# Finding the biaxial strain in the (100) plane that gives ZrHf3Se3S5 (Cm) a chosen density

Our task is to find the biaxial strain in the (100) plane at which ZrHf3Se3S5 (Cm) has a density of 6.046 g/cm³, within 0.009 g/cm³. Calculations with r2SCAN+D3(BJ), run in the unnamed code, will answer it. The choice is restricted to -1, -0.5, 0, +0.5 and +1 %, since these are the only settings at which a run can be made.

The search opens with a run at -1 %, which gives 6.094 g/cm³. So far the value is too high. Physics gives a clear hint here: stretching a crystal usually lowers its density. Following that hint, we move to 0 % and obtain 5.997 g/cm³. A straight line through the last two runs reaches the target at about -0.51 %. The nearest setting available is -0.5 %, which gives 6.045 g/cm³. This meets the tolerance, and no further runs are needed.